We want the strain along a shortest lattice vector under uniaxial stress that brings the minimum direct gap of GaS (single layer) to 3.61 eV, give or take 0.02 eV. Calculations with HSE06@PBE, run in GPAW, are used to find it. The crystal structures had been relaxed beforehand with PBEsol. For reference, the available settings are -1.6, -0.8, 0, +0.8 and +1.6 %, and no others.

First run at 0 %: 3.69 eV. As the value is too high and a single run gives no direction, the next run is at -0.8 %. It comes out at 3.77 eV.

On a straight line through the last two results, the target would lie at about +0.80 %. The nearest setting to hand is +0.8 %. It gives 3.60 eV. This meets the target of 3.61 eV to within the tolerance, and the search ends.

Table of runs below, listed in the order they were carried out.

```
strain (%),minimum direct gap (eV)
0,3.69
-0.8,3.77
0.8,3.60
```